### Search among crystals of space group Pnma that contain sulfur for a specified minimum direct gap

We sought, among 9 crystals of space group Pnma that contain sulfur, a crystal with a minimum direct gap of 1.274 eV, within 0.040 eV. The minimum direct gap was calculated for one candidate at a time with PBE+D3(BJ) in VASP 6.6.1.

Earlier calculations provide the volume per atom for every candidate. These values are collected in the following table.

```
candidate  volume per atom (Å³)
Bi2S3                    24.277
SbSCl                    24.659
SbSI                     28.804
SbSBr                    26.052
CuBiS2                   21.380
BiSCl                    25.278
CuPS2                    17.478
BiSI                     29.860
CuSbS2                   20.097
```

For crystals of space group Pnma that contain sulfur, earlier calculations indicate that the minimum direct gap is mostly larger where the volume per atom is larger. This relation informed the order in which candidates were examined. The first candidate is SbSBr, for which the minimum direct gap comes out at 1.802 eV. This is too high, so a crystal with a smaller volume per atom was chosen next: CuBiS2, with a volume per atom of 21.380 Å³. It gives 0.717 eV. A linear estimate from the two most recent results places the target near a volume per atom of 23.778 Å³. The nearest remaining candidate is Bi2S3, with 24.277 Å³, which yields 1.287 eV. This is the crystal sought, identified after three runs.